Calculations with PBE in GPAW are used to find the pressure at which CoBC (P-6m2) attains a Fermi velocity of 1.944 ×10⁵ m/s, to within 0.005 ×10⁵ m/s. Calculations are available only at the settings 0, 1.5, 3 and 6 GPa.

The search begins at 6 GPa, where the result is 2.022 ×10⁵ m/s. The value from the first run, made at the end of the available range, is too high. The search accordingly moves to the settings that remain on one side, beginning with 1.5 GPa, which gives 1.947 ×10⁵ m/s. The result therefore matches the target of 1.944 ×10⁵ m/s within the tolerance, and no further runs are needed.